Finding the biaxial strain in the (0001) plane at which MgCdS2 (R-3m) reaches a target minimum direct gap

Calculations with PBEsol in FLEUR MaX-R8.1 are used to find the biaxial strain in the (0001) plane at which the minimum direct gap of MgCdS2 (R-3m) equals 1.496 eV to within 0.008 eV. The crystal structures had been relaxed beforehand with PBE. Within this work, runs are possible at -1.5, -0.75, 0, +0.75 and +1.5 % and at no other settings.

A first run is made at 0 % and gives 1.458 eV. Since the value is too low and one run alone cannot show the direction, a second run follows at +1.5 %, giving 1.369 eV. Drawing a straight line through the last two results puts the target at about -0.64 %, so the next run is at -0.75 %, the nearest setting available. It gives 1.501 eV. The tolerance is satisfied at this point, which concludes the search.